At which biaxial strain in the (001) plane does ZrTaPb2O6 (P4/mmm) have a mean nearest-neighbour distance of 2.1790 Å, within 0.0010 Å? The calculations below, done with r2SCAN in GPAW, answer this. The setup allows runs at -2.25, -1.5, -0.75 and 0 % and at no other settings.

The first setting is 0 %. The result is 2.1931 Å. The value so far is too high. Since stretching a crystal usually moves its atoms apart, the next run was -0.75 %, which gave 2.1863 Å. The last two runs give a linear estimate of about -1.56 %. The next run is at -1.5 %, the nearest setting, and gives 2.1791 Å. That is close enough to 2.1790 Å, so no further runs are needed.